Which of 12 crystals of four elements has a density of states at the Fermi level of 0.690 states/eV per atom, within 0.020 states/eV per atom? We answer this by calculating one candidate at a time with r2SCAN+rVV10 in VASP 6.6.1. All structures come from a preceding relaxation carried out with PBEsol. Before the search, the mean atomic mass of each candidate is available. The values are these:

```
candidate  structure  mean atomic mass (u)
InBSbN          P3m1                 65.35
Ti4Al2CN       P-3m1                 33.93
InTlSbN         P3m1                113.74
NbPb2BiO6     P4/mmm                 81.23
TiFe2BiO6         R3                 46.45
TaPb2BiO6     P4/mmm                 90.03
LaFe2BiO6         R3                 55.56
AlFe2BiO6         R3                 44.36
InTlAsBr        Fmmm                118.51
VPb2BiO6      P4/mmm                 77.03
GaInSbN         P3m1                 80.08
ScFe2BiO6         R3                 46.16
```

Previous results for crystals of four elements suggest a rule we can use here: a higher mean atomic mass mostly comes with a lower density of states at the Fermi level. We pick candidates accordingly.

The first calculation, for InTlAsBr, gives 0.148 states/eV per atom. Since we are below the target, we move to a lower mean atomic mass. ScFe2BiO6, at 46.16 u, gives 0.679 states/eV per atom. This crystal is therefore the one we were looking for, and the search ends after two runs.